Memo: which of the films with (11-20) faces meets the wanted electron affinity

I am looking for a crystal among 10 films with (11-20) faces whose electron affinity is 2.596 eV, give or take 0.060 eV. Each candidate is calculated separately with PBE+D4 in CP2K 2026.2. All structures used here had already been relaxed with PBE. For each candidate, the band gap is known from earlier calculations:

```json
[
  {"candidate": "Sb(11-20)", "crystal structure": "R-3m", "film": "6.6 Å", "band gap (eV)": 0.3},
  {"candidate": "TeO3(11-20)", "crystal structure": "R-3c", "film": "7.6 Å", "band gap (eV)": 0.3},
  {"candidate": "AlGaPN(11-20)", "crystal structure": "R3m", "film": "3.5 Å", "band gap (eV)": 0.7},
  {"candidate": "LuAlO3(11-20)", "crystal structure": "R3c", "film": "5.2 Å", "band gap (eV)": 3.3},
  {"candidate": "HgCdSe2(11-20)", "crystal structure": "P3m1", "film": "6.6 Å", "band gap (eV)": 1.4},
  {"candidate": "ZnHgTeSe(11-20)", "crystal structure": "R3m", "film": "6.6 Å", "band gap (eV)": 1.2},
  {"candidate": "AlGa2As3(11-20)", "crystal structure": "P3m1", "film": "8.1 Å", "band gap (eV)": 1.1},
  {"candidate": "BaMg2P2(11-20)", "crystal structure": "P-3m1", "film": "6.6 Å", "band gap (eV)": 0.7},
  {"candidate": "SrMg2Bi2(11-20)", "crystal structure": "P-3m1", "film": "4.8 Å", "band gap (eV)": 1.4},
  {"candidate": "Hg2SeS(11-20)", "crystal structure": "P3m1", "film": "8.7 Å", "band gap (eV)": 0.9}
]
```

Earlier results for films with (11-20) faces show that those with a larger band gap mostly have a smaller electron affinity. This relation guides the choice among the candidates. First run: Hg2SeS(11-20), giving 4.720 eV. The value lies above the target, which points to a larger band gap. The next candidate is HgCdSe2(11-20), with 1.4 eV, and it yields 4.205 eV. A straight line through the last two points gives a target band gap of roughly 3.0 eV. Among those left, LuAlO3(11-20) is closest at 3.3 eV, and its result is 2.636 eV. This is the crystal I was looking for, so the search ends here.